# Searching among crystals of space group Pmm2 for a wanted shear modulus

The task is to find, among 15 crystals of space group Pmm2, a crystal with a shear modulus of 113 GPa, give or take 4 GPa. Calculations with PET-OMat-S, carried out in UPET, are made for one candidate after another.

Before the search begins, it helps to recall the volume per atom of each candidate, which earlier calculations have already provided. These values are given in the following table.

| candidate | volume per atom (Å³) |
|---|---|
| MnCo2Pt | 12.77 |
| Ni3Ru5 | 12.80 |
| MnFe3 | 10.20 |
| Cu3Ag3GeSn | 16.33 |
| FeCoPd2 | 13.62 |
| Cd2Hg2Te2SeS | 32.40 |
| MgCdSeS | 26.41 |
| HfTiV2Mo8 | 16.89 |
| CuRu3 | 13.42 |
| CoNiCu2 | 11.28 |
| Cr2TlBiO6 | 13.59 |
| In3SbP2 | 29.57 |
| Fe3Ni5 | 11.11 |
| GaAuAsP | 22.57 |
| Co3Ni2Pd3 | 12.65 |

In earlier results for crystals of space group Pmm2, a larger volume per atom has mostly been accompanied by a lower shear modulus. We use this trend to decide which of the candidates to examine.

1. Our first calculation is for Ni3Ru5, and it returns a shear modulus of 120 GPa.
2. Being above the target, the result points toward a larger volume per atom, so we calculate FeCoPd2 (13.62 Å³) and find 46 GPa.
3. Because the last value is too low, the next candidate should have a smaller volume per atom. CuRu3, at 13.42 Å³, is chosen and yields 112 GPa.

Because this result meets the target of 113 GPa within the tolerance, this crystal is the one the search was after.